The strain along [001] under uniaxial stress that brings the mean nearest-neighbour distance of Sr2ZrSnO6 (I4/m) to 2.1621 Å ± 0.0009 Å is sought, using LDA in SIESTA 5.4.2. The answer must come from runs at -1.6, -0.8, 0, +0.8 and +1.6 %, since these are the only settings that can be computed.

The search begins at 0 %, with a result of 2.1570 Å. The current value is too low, and stretching a crystal usually moves its atoms apart. The search therefore moves to +0.8 %. The result there is 2.1597 Å. A straight-line estimate gives about +1.51 %. The nearest setting, +1.6 %, yields 2.1622 Å. This is close enough to 2.1621 Å. The search is complete.